## Search over shear strain between [1-100] and [11-20] for a target minimum direct gap of ScAlGaN3 (P3m1)

The aim is to find the shear strain between [1-100] and [11-20] at which ScAlGaN3 (P3m1) has a minimum direct gap of 1.92 eV, within 0.02 eV. Each run is a PBE calculation in ABINIT. Runs are possible at 0, +1.8, +3.6 and +5.4 % only.

A first calculation at 0 % yields 2.02 eV.

Too high at the extreme setting, so the next run moves inward. At +1.8 % the result is 1.91 eV.

This is within the tolerance, and the search ends after two runs.